This memo tracks a search: for HfTiPb2O6 (Fm-3m), what strain along [111] under uniaxial stress brings the volume per atom to 13.068 Å³ within 0.010 Å³? Each run uses PBEsol in VASP. Keep in mind that the calculations can only be done at 0, +1.5, +3 and +4.5 %.

We start at 0 % and get 12.906 Å³. So far the result is too low. We know that stretching a crystal usually gives it more volume, so that points to +1.5 % as the next setting. It gives 12.972 Å³.

A straight line through the last two runs reaches the target at about +3.7 %. The nearest available setting is +3 %, which gives 13.063 Å³. The search ends here, since this is within the tolerance. Total: three runs.